It is to be found which of 12 crystals of space group I-42m reaches a maximum zone-centre phonon frequency without LO shift of 313.5 cm⁻¹ to within 20.0 cm⁻¹. For this, PBEsol calculations in the unnamed plane-wave code are run on one candidate at a time. The following table lists the mean nearest-neighbour distance of the candidates, taken from earlier calculations.

| candidate | mean nearest-neighbour distance (Å) |
|---|---|
| BaZr2SnO6 | 2.2075 |
| Ca2AlAgTe4 | 2.7481 |
| Mg2InCuS4 | 2.3565 |
| AlCd2AuSe4 | 2.4870 |
| KMg2InS4 | 2.5288 |
| Ga4CN2O | 1.9520 |
| Be2AlCuS4 | 2.1542 |
| ScAl2InO6 | 1.9238 |
| Cu3SbS4 | 2.2862 |
| BaNa2SiTe4 | 2.7676 |
| Zr3TiO8 | 1.9777 |
| Zn2AlAuTe4 | 2.6406 |

For crystals of space group I-42m, it is known from earlier results that a larger mean nearest-neighbour distance mostly goes with a lower maximum zone-centre phonon frequency without LO shift. Candidates are chosen with this in mind.

1. A first calculation was made for Mg2InCuS4, giving 352.5 cm⁻¹.
2. The last result lies above the target, which points to a crystal with a larger mean nearest-neighbour distance. KMg2InS4, at 2.5288 Å, produces 333.8 cm⁻¹.
3. The linear estimate based on the last two results is a mean nearest-neighbour distance of about 2.7158 Å. Since Ca2AlAgTe4, with 2.7481 Å, comes nearest among the remaining candidates, it was chosen, and 292.1 cm⁻¹ was found.
4. From a straight line through the last two points, the target is expected at a mean nearest-neighbour distance of about 2.6356 Å. The run was made for Zn2AlAuTe4, whose mean nearest-neighbour distance of 2.6406 Å is closest, giving 309.3 cm⁻¹.

The result matches the target, 313.5 cm⁻¹, and this crystal is accepted. The search is completed after four runs.